Among 14 silicon-doped crystals that contain oxygen, I look for one whose substitution energy is 10.80 eV within 0.50 eV. Each candidate gets its own PBEsol calculation in the unnamed plane-wave code.

For each candidate, the change in volume per atom from earlier calculations is:

| candidate | crystal structure | defect | change in volume (%) |
|---|---|---|---|
| PbTiO3 | P4mm | Si-doped, cell of 40 atoms | 2.229 |
| Ba2SnO4 | I4/mmm | Si-doped, cell of 35 atoms | −3.401 |
| Ba3SnO | Pm-3m | Si-doped, cell of 35 atoms | −0.750 |
| Sc6In2O | Fm-3m | Si-doped, cell of 36 atoms | −1.416 |
| Al2PbO4 | Ama2 | Si-doped, cell of 42 atoms | −0.584 |
| Al2CuO4 | spinel | Si-doped, cell of 28 atoms | −0.615 |
| ZrO2 | P2_1/c | Si-doped, cell of 24 atoms | 2.686 |
| Ga4CdO7 | C2/c | Si-doped, cell of 24 atoms | −0.158 |
| Al3GaO6 | Cm | Si-doped, cell of 30 atoms | 0.860 |
| Sc2AlInO6 | R3 | Si-doped, cell of 40 atoms | 0.576 |
| Zn2AsHO5 | P-1 | Si-doped, cell of 36 atoms | −1.876 |
| Mg2TiGeO6 | R3 | Si-doped, cell of 40 atoms | −1.248 |
| KNa2AsO4 | I-42m | Si-doped, cell of 32 atoms | −0.540 |
| CaO | rock salt | Si-doped, cell of 32 atoms | 5.916 |

In earlier results for silicon-doped crystals that contain oxygen, the substitution energy was mostly higher when the change in volume per atom was larger. This guides the search. The search begins with Si-doped Al2CuO4. Its substitution energy is −0.30 eV. That is too low, so I take a crystal with a larger change in volume per atom next: Si-doped CaO, whose change in volume per atom is 5.916 %. It gives 10.62 eV. The result lies within the tolerance, so this crystal is the one sought.